This search determines the share of Ir replaced by Ag that brings the mean nearest-neighbour distance of YIr (CsCl type) to 2.92 Å (tolerance 0.01 Å). Each run is a PBEsol calculation in Quantum ESPRESSO. Runs are available only at 0, 33.3, 66.7 and 100 %.

The first run, at 33.3 %, gives 2.95 Å. The value exceeds the target. With a single point the direction is unknown, so the next run is at 0 %, giving 2.93 Å. The value falls inside the tolerance, and the search ends here.